Crystals that contain aluminium screened by effective electron mass

Starting from 9 crystals that contain aluminium, candidates were calculated one by one with r2SCAN in GPAW to find one with an effective electron mass of 0.52 mₑ, within 0.01 mₑ.

Values of the band gap were available from earlier calculations for all candidates. They are collected in the table below.

```
candidate   structure  band gap (eV)
Al4As3P         P-43m           1.71
NaAlSiO4         P6_3           4.74
Al2HgS4           I-4           2.54
Al6As5P          P3m1           1.76
Lu2Y3AlO9        P31m           4.99
AlGa2Ag3S6       P31c           1.49
YAl3N4           P3m1           2.88
AlGa2As3           Pm           1.39
Na3AlP2          Ibam           1.88
```

For crystals that contain aluminium, earlier results indicated that the effective electron mass is mostly larger where the band gap is larger. This was used to pick candidates.

First, AlGa2As3 was calculated, giving 0.09 mₑ.

Since the value was too low, Al2HgS4 was calculated next, as its band gap of 2.54 eV was larger. The result was 0.28 mₑ.

The result was below the target, and the next candidate was chosen with a larger band gap. This was YAl3N4 (2.88 eV), which gave 0.34 mₑ.

The value fell short of the target, so the search moved to a larger band gap, taking NaAlSiO4 (4.74 eV). It gave 0.52 mₑ.

The search ended here, since this crystal was the one being looked for.